# Search among crystals that contain carbon for a target mean nearest-neighbour distance

The aim was to find which of 13 crystals that contain carbon had a mean nearest-neighbour distance of 2.161 Å, within 0.010 Å. The mean nearest-neighbour distance was calculated with HSE06 in the unnamed plane-wave code for one candidate at a time.

Values of the mean atomic mass, already known for every candidate, are given in the table below.

```json
[
  {"candidate": "TaMoCN", "structure": "R3m", "mean atomic mass (u)": 75.7},
  {"candidate": "MgBe7C4", "structure": "P-43m", "mean atomic mass (u)": 11.3},
  {"candidate": "Ti6AlSnC2", "structure": "Fm-3m", "mean atomic mass (u)": 45.7},
  {"candidate": "Ti4CN2", "structure": "I4/mmm", "mean atomic mass (u)": 33.1},
  {"candidate": "Hf4C3O", "structure": "Cmmm", "mean atomic mass (u)": 95.7},
  {"candidate": "Nb2GaC", "structure": "R3m", "mean atomic mass (u)": 66.9},
  {"candidate": "Zr2VC3", "structure": "P-3m1", "mean atomic mass (u)": 44.9},
  {"candidate": "Ta6CN2", "structure": "P-31m", "mean atomic mass (u)": 125.1},
  {"candidate": "Nb6CN2", "structure": "P-31m", "mean atomic mass (u)": 66.4},
  {"candidate": "V6CN2", "structure": "P-31m", "mean atomic mass (u)": 38.4},
  {"candidate": "NiC", "structure": "Cmcm", "mean atomic mass (u)": 35.4},
  {"candidate": "ZrTiC2", "structure": "R-3m", "mean atomic mass (u)": 40.8},
  {"candidate": "Ta2C", "structure": "P-31m", "mean atomic mass (u)": 124.6}
]
```

Earlier results for crystals that contain carbon showed that those with a higher mean atomic mass mostly had a larger mean nearest-neighbour distance, and this guided the choice of candidates.

For NiC, the first candidate, the calculated mean nearest-neighbour distance was 1.668 Å.

The value lay below the target, so the search moved to a higher mean atomic mass. For Ta6CN2, with 125.1 u, the calculation gave 2.156 Å.

The value agreed with the target of 2.161 Å, so this crystal was taken as the one sought.